At which biaxial strain in the (11-20) plane does the band gap of Si3N4 (P31c) reach 5.256 eV, to within 0.006 eV? Calculations with r2SCAN in the unnamed code can answer that. The atoms sit where a prior relaxation with PBEsol placed them. Runs are possible at -1, -0.5, 0, +0.5 and +1 %, and at no other settings.

Starting at 0 %, the calculation gives 5.308 eV. This lies above the target. A second run at +1 % is needed to find the direction, and it gives 5.322 eV.

The last step went the wrong way, so the next run is on the other side, at -1 %. It gives 5.197 eV. Since -1 % and 0 % bracket the target, -0.5 %, which lies between them, comes next. The result is 5.254 eV. This lands close enough to the target of 5.256 eV, and the search stops there.